Out of 12 crystals of three elements, we wanted the one whose shear modulus is 53 GPa, give or take 6 GPa. Each candidate was calculated in turn with PET-OMAD-S, using UPET.

Earlier calculations give the volume per atom for every candidate, listed here:

```
candidate  structure  volume per atom (Å³)
W3Mo5N8        P-6m2                   9.9
V2AlRe       Heusler                  13.6
ScAlPd2      Heusler                  15.7
SrWS4         I4_1/a                  25.1
Li4SeS        P4/mmm                  16.3
Al4RuMo         Cmmm                  14.3
LaRu3B2       P6/mmm                  13.3
Ba3Sc2S6      I4/mmm                  26.8
TaRh2Ir       P4/mmm                  14.3
MgZn2Se3        P3m1                  23.6
NbMoN2      P6_3/mmc                  10.2
Al3RhRu2       P-3m1                  13.1
```

Among crystals of three elements, a larger volume per atom has mostly gone with a lower shear modulus in earlier results. I used that to guide the choice.

1. I started with NbMoN2, which gives 211 GPa.
2. The value is too high. Going to a larger volume per atom leads to MgZn2Se3 at 23.6 Å³, which gives 22 GPa.
3. Too low, so the next choice is a crystal whose volume per atom is smaller. That is ScAlPd2, at 15.7 Å³, and it comes out at 35 GPa.
4. The result is below the target. I therefore moved to a crystal with a smaller volume per atom, namely Al4RuMo (14.3 Å³), which gives 57 GPa.

This is close enough to the target of 53 GPa, so the search ends here, after four runs.